At which biaxial strain in the (100) plane does NbWSi3Ge (Amm2) have a density of 8.04 g/cm³, within 0.02 g/cm³? We answer this question with PET-OMat-S calculations in UPET 0.3.1. For this question, the available settings are 0, +1.2, +2.4 and +3.6 %, and we cannot compute any values in between.

The first run, at 0 %, gives 8.20 g/cm³. The current value is too high, and stretching a crystal usually lowers its density. The next setting is therefore +1.2 %. It returns 8.03 g/cm³. This meets the target of 8.04 g/cm³ within the tolerance, and the search finishes after two runs. If we interpolate between the runs, we find that exactly 8.04 g/cm³ lies at about +1.13 %.